Selecting from crystals that contain zirconium by maximum zone-centre phonon frequency without LO shift

Which of 10 crystals that contain zirconium has a maximum zone-centre phonon frequency without LO shift of 657.84 cm⁻¹, within 20.00 cm⁻¹? We calculated the maximum zone-centre phonon frequency without LO shift with MACE-MPA-0 in MACE 0.3.16, one candidate at a time. The mean atomic mass of each candidate is known and given in the table.

```
candidate    structure  mean atomic mass (u)
Zr2Hf3CN4         Immm                  78.6
ZrTiN           Pmn2_1                  51.0
SrZrRu2Si2        P4mm                  72.9
Zr2HfCN2          I4mm                  66.8
Mg2ZrPbO6        Fm-3m                  44.3
BaSrZrTiO6        Pmmm                  46.0
ZrRu3N4           Cmmm                  56.3
YZr3        Cu3Au type                  90.6
Zr2TaAlW4       P4/mmm                 140.7
Zr3Si3N8            C2                  33.6
```

The choice of candidates followed a trend from earlier results for crystals that contain zirconium. In these, the maximum zone-centre phonon frequency without LO shift mostly falls as the mean atomic mass rises. Zr3Si3N8 was calculated first. It gives 761.23 cm⁻¹. The value is too high. The next candidate, BaSrZrTiO6, has a higher mean atomic mass of 46.0 u and gives 744.14 cm⁻¹. To lower the result, we chose ZrRu3N4, whose mean atomic mass is higher (56.3 u). This gives 448.30 cm⁻¹. A straight line through the last two results points to a mean atomic mass near 49.0 u. The nearest candidate left is ZrTiN (51.0 u), and it gives 476.18 cm⁻¹. The search ended without a match. From the results so far and the search rule, the wanted crystal should have a mean atomic mass between 46.0 u and 51.0 u. None of the untried candidates lies in this range. The closest result was that of BaSrZrTiO6, with 744.14 cm⁻¹.